**Finding a crystal with a target in-plane Young's modulus among single layers**

Using GPAW at the PBEsol level, I search 11 single layers for an in-plane Young's modulus of 107.09 N/m, with a tolerance of 3.00 N/m, calculating one candidate at a time. I start from the mean nearest-neighbour distance values of the candidates, known from earlier calculations and collected in the following table.

| candidate | mean nearest-neighbour distance (Å) |
|---|---|
| HfS3 | 2.3364 |
| CdSnSe2 | 2.6207 |
| SnBiSbTe4 | 3.0530 |
| SnC | 2.0549 |
| GaN | 1.8745 |
| PbSe | 2.7864 |
| SnPbSe2 | 2.7198 |
| InSbTeSe2 | 2.7994 |
| Ga2SeS | 2.4077 |
| Ti2WTe3Se3 | 2.5817 |
| CdBr2 | 2.7672 |

For single layers, earlier results indicate that the in-plane Young's modulus is mostly lower where the mean nearest-neighbour distance is larger. This guides my choice. For the first candidate, CdSnSe2, the calculation gives 28.56 N/m. The value lies below the target, so I select GaN, with a smaller mean nearest-neighbour distance of 1.8745 Å. I find 107.24 N/m. The value agrees with 107.09 N/m within the tolerance, so this crystal is the answer to the search.